Using SevenNet-0+D3(BJ) in SevenNet, we searched for the share of Ti replaced by Zr giving a lattice parameter a of 5.20 Å for Sc4Ti3O12 (R-3), to within 0.01 Å. The available runs covered 0, 33.3, 66.7 and 100 % and no other settings.

We started at 100 %, which gave 5.38 Å. With the first run at one end of the range and its value too high, the remaining settings all lay on one side. We ran 33.3 % next and obtained 5.23 Å. The previous step fell short, so 0 %, further along, came next. It gave 5.20 Å. It was within the tolerance, so the search stopped there.